Question: which biaxial strain in its plane brings the film height of TaS2 (single layer) to 2.99 Å, within 0.01 Å? Method: LDA in VASP. No setting other than 0, +0.8, +1.6 and +3.2 % is open for a run.

The first calculation is done at 0 %. It gives 3.06 Å. The first run sat at the edge of the available settings. It came out too high. Settings on only one side are left to try. The run with +1.6 % gives 3.01 Å. Not far enough yet. The next setting is +3.2 %, further in the same direction. It gives 2.96 Å. The results for +1.6 % and +3.2 % lie on either side of 2.99 Å. These two settings are neighbours, so nothing lies between them. Neither is close enough. +1.6 % comes closest, with 3.01 Å. Interpolating in a straight line gives about +2.24 %.